Adjusting the pressure to set the lattice parameter b of Sc4S3O3 (P2/m)

For Sc4S3O3 (P2/m), we searched for the pressure yielding a lattice parameter b of 3.350 Å within 0.004 Å, with each run calculated at the r2SCAN level in the unnamed code. Runs can be carried out only at 0, 4, 8 and 12 GPa, with no intermediate settings.

The first run, at 8 GPa, gives 3.297 Å. So far the value is too low. It is known that pressure usually shortens the lattice parameters, and the search therefore continues with 0 GPa, for which we obtain 3.348 Å. Since this is within the tolerance, the search is complete after two runs.